At what biaxial strain in the (111) plane does PtMo3 (Pm-3n) reach a mean nearest-neighbour distance of 2.5832 Å, within 0.0010 Å? I worked it out with EAM calculations in LAMMPS. I can only run the calculations at -1, 0, +1 and +2 %, so the answer has to come from one of those settings.

At 0 % the first calculation gives 2.5961 Å. At this point the value is too high. Since stretching a crystal usually moves its atoms apart, I moved to -1 %, which gave 2.5835 Å. That falls inside the tolerance, and the search took two runs in total.